At which pressure does the volume per atom of CdSiSbN (P3m1) reach 19.68 Å³, within 0.02 Å³? Calculations with PET-OMAD-S+D3(BJ) in UPET can answer this. Runs were possible at a fixed set of settings only. These were 0, 0.5, 1 and 1.5 GPa.

A first calculation at 0 GPa gives 20.04 Å³. It is known that pressure lowers the volume per atom. With the value too high, the search turns to 0.5 GPa. The result there is 19.91 Å³. A straight line through the last two runs hits the target at about 1.38 GPa. The nearest available setting is 1.5 GPa. It gives 19.67 Å³. That is within the tolerance, and the search ends.